# Search among crystals of three elements for a specified value of the effective hole mass

Which of 10 crystals of three elements has an effective hole mass of 0.514 mₑ, to within 0.040 mₑ, is determined by calculating one candidate after another with PBEsol in VASP. Earlier calculations provide the minimum direct gap of every candidate, as summarised in the table below.

| candidate | structure | minimum direct gap (eV) |
|---|---|---|
| CsAg2Br3 | Cmcm | 2.1 |
| K5ICl4 | R-3m | 3.5 |
| Al4AsP3 | P3m1 | 1.9 |
| Al2HgTe4 | I-4 | 1.2 |
| Mg3Te2Se | I-4m2 | 2.1 |
| PdPtAs4 | P-1 | 0.6 |
| Ga2InP3 | I-4m2 | 1.1 |
| K3PCl6 | Fm-3m | 2.9 |
| SnAsO3 | Fm-3m | 1.0 |
| Si10Ge5Sn | P1 | 0.4 |

For crystals of three elements, a larger minimum direct gap has been found in earlier results to go mostly with a larger effective hole mass, and the selection was guided accordingly. The first candidate is CsAg2Br3, for which an effective hole mass of 1.063 mₑ is obtained. As the value exceeds the target, a candidate with a smaller minimum direct gap is chosen, namely SnAsO3 (1.0 eV), which yields 0.889 mₑ. With the result above the target, Si10Ge5Sn is selected next for its smaller minimum direct gap of 0.4 eV. This yields 0.153 mₑ. A linear estimate from the two most recent results points to a minimum direct gap of about 0.7 eV. The nearest remaining candidate is PdPtAs4, with 0.6 eV, for which 0.758 mₑ is obtained. A minimum direct gap between 0.4 eV and 0.6 eV is indicated by the search rule together with the results obtained so far. Since no untried candidate has a minimum direct gap within these bounds, no further calculations were carried out. The closest result, 0.758 mₑ, was obtained for PdPtAs4.